Candidate search by mean nearest-neighbour distance across crystals that contain tantalum

Target: a mean nearest-neighbour distance of 2.72 Å, within 0.02 Å, among 12 crystals that contain tantalum. Each candidate is calculated in turn with LDA in SIESTA 5.4.2. Known values of mean atomic mass for all candidates are given in the following table.

| candidate | structure | mean atomic mass (u) |
|---|---|---|
| HfTaSi | Fmmm | 129 |
| TaFeSb | half-Heusler | 120 |
| Ta2Nb3C2N3 | Amm2 | 71 |
| TaW2 | Fmmm | 183 |
| HfTaC2 | P-4m2 | 96 |
| TaNbC | P3m1 | 95 |
| ZrTa2MoSi2 | Fmm2 | 101 |
| Ta6WB7 | C2/m | 96 |
| LiTaS3 | Amm2 | 57 |
| Sc2TaNbAg4 | Pmm2 | 99 |
| Ba2TaBiO6 | P4/mmm | 76 |
| TaNb3Se8 | P2/m | 91 |

Among crystals that contain tantalum, a higher mean atomic mass has mostly gone with a larger mean nearest-neighbour distance in earlier results, and the search uses this as a guide. Run 1: TaNbC, with 2.17 Å. Next, TaW2, picked for its higher mean atomic mass of 183 u because the last value was too low. It returns 2.71 Å. This is the crystal the search was looking for, so it ends here.